## Setting the lattice parameter c of MgZn3O4 (Cm) by pressure

Target: a lattice parameter c of 5.510 Å for MgZn3O4 (Cm), tolerance 0.003 Å. Variable: pressure. Calculations: LDA in SIESTA. The set of permitted settings is 0, 2.5, 5 and 7.5 GPa. Runs outside this set are not possible.

The first run, at 0 GPa, gives 5.558 Å. The current value is too high. Since pressure usually shortens the lattice parameters, the next run uses 5 GPa. It gives 5.511 Å. The result meets the target of 5.510 Å within tolerance. The search ends after two runs.